For BN (P-6m2), we ask which biaxial strain in the (0001) plane gives a mean nearest-neighbour distance of 1.459 Å, with a tolerance of 0.002 Å, and answer it with r2SCAN+rVV10 runs in VASP 6.6.1. Runs can be performed at 0, +1, +2 and +3 %, but not at any intermediate setting.

We start at +3 %, which gives 1.488 Å.

The value we have is too high, and stretching a crystal usually moves its atoms apart. This places the next run at +1 %, which returns 1.459 Å. This matches the target of 1.459 Å within the tolerance, so the search ends.